The aim is a band gap of 3.311 eV for KLaZr2O6 (Pmma), within 0.006 eV. The biaxial strain in the (001) plane required is searched for with PBE in VASP. No settings other than -1.5, -0.75, 0, +0.75 and +1.5 % were considered in the runs.

A first run at -0.75 % gives 3.403 eV. With the value too high and only one run available, the direction is unknown. A second run is therefore made at +0.75 %, giving 3.345 eV. A linear estimate from the last two runs places the target at about +1.63 %, so the nearest available setting, +1.5 %, is used. It gives 3.309 eV. This is within the tolerance, and the search is ended.